For ZrS3 (P2_1/m), the strain along [010] under uniaxial stress is sought at which the band gap equals 1.28 eV to within 0.02 eV. The band gap is calculated with r2SCAN+D3(BJ) using the unnamed plane-wave code. It should be recorded that runs were possible at -3, -1.5, 0, +1.5 and +3 % and at no other settings.

At 0 %, the result was 1.45 eV. The value exceeds the target, and one run alone does not indicate the direction. A second run at -3 % gave 1.09 eV. According to a linear estimate based on the last two runs, the target lies at about -1.4 %. The nearest possible setting is -1.5 %, and it gave 1.28 eV. The result agrees with the target of 1.28 eV within the tolerance, so no further runs are needed. The search took three runs.